The question addressed here is which of 12 crystals that contain aluminium has a minimum direct gap of 1.11 eV, within 0.10 eV. The minimum direct gap is calculated with PBE in VASP 6.6.1, one candidate at a time. The volume per atom of each candidate is known from earlier calculations and is listed below.

```json
[
  {"candidate": "Al2In3As5", "structure": "Cm", "volume per atom (Å³)": 26.96},
  {"candidate": "KZr2AlO6", "structure": "Amm2", "volume per atom (Å³)": 18.63},
  {"candidate": "Al2Ga2GeO8", "structure": "C2/m", "volume per atom (Å³)": 10.91},
  {"candidate": "Y4AlGa3N8", "structure": "P-4", "volume per atom (Å³)": 14.27},
  {"candidate": "Al4As3F3", "structure": "Cm", "volume per atom (Å³)": 18.64},
  {"candidate": "Al3GaB2As6", "structure": "Cm", "volume per atom (Å³)": 20.16},
  {"candidate": "Al2GaN3", "structure": "Cm", "volume per atom (Å³)": 11.01},
  {"candidate": "Al2S3", "structure": "C2/m", "volume per atom (Å³)": 19.15},
  {"candidate": "MgZnAl4O8", "structure": "Cm", "volume per atom (Å³)": 10.05},
  {"candidate": "NaAlSi2O6", "structure": "C2/c", "volume per atom (Å³)": 10.44},
  {"candidate": "Al4SbAs3", "structure": "R3m", "volume per atom (Å³)": 25.15},
  {"candidate": "Al5As4P", "structure": "I-4m2", "volume per atom (Å³)": 22.98}
]
```

In earlier results for crystals that contain aluminium, the volume per atom and the minimum direct gap mostly move in opposite directions: a larger volume per atom goes with a smaller minimum direct gap. This is used to select candidates. For MgZnAl4O8, the first candidate, the calculated minimum direct gap is 3.27 eV. The result lies above the target. Moving to a larger volume per atom, the next candidate is Al2S3, at 19.15 Å³, and it gives 1.71 eV. A straight line through the last two results puts the target at a volume per atom of about 22.65 Å³. Of those left, Al5As4P comes nearest (22.98 Å³), and it gives 1.59 eV. As the value exceeds the target, the next candidate is chosen with a larger volume per atom. This is Al4SbAs3 (25.15 Å³), which yields 0.61 eV. The search ends here without a match. Taken together with the guiding rule, the results so far place the volume per atom of the wanted crystal between 22.98 Å³ and 25.15 Å³, yet none of the untried candidates falls in this interval. The closest result, obtained after four runs, was that of Al5As4P, at 1.59 eV.